# Screening crystals of space group R3m for a chosen mean nearest-neighbour distance

In this example we search 9 crystals of space group R3m for a mean nearest-neighbour distance of 2.2263 Å, allowing 0.0400 Å, and we calculate the mean nearest-neighbour distance of one candidate at a time with rev-vdW-DF2 in CP2K 2026.2.

The mean atomic mass of each candidate is known beforehand and is listed below.

```
candidate	mean atomic mass (u)
CaRuN2	42.29
GeSiC2	31.18
ZrNbCN	52.54
ZnHgS2	82.52
Zn4SnTe4Se	96.96
Zn2SnSb2Te6	114.42
AlIn4P5	64.11
TaTeS	113.54
ZrSeS	67.42
```

Earlier results for crystals of space group R3m show that those with a higher mean atomic mass mostly have a larger mean nearest-neighbour distance, and this guides our choice among the candidates.

1. Beginning with ZrSeS, we find a mean nearest-neighbour distance of 2.6031 Å.
2. Since the result is too high, CaRuN2 comes next. Its mean atomic mass of 42.29 u is lower. The calculation gives 1.9844 Å.
3. If we draw a straight line through the last two results, the target falls at a mean atomic mass of roughly 52.12 u. The closest remaining candidate is ZrNbCN, at 52.54 u, which yields 2.2453 Å.

With this result inside the tolerance, we have found the crystal we were looking for.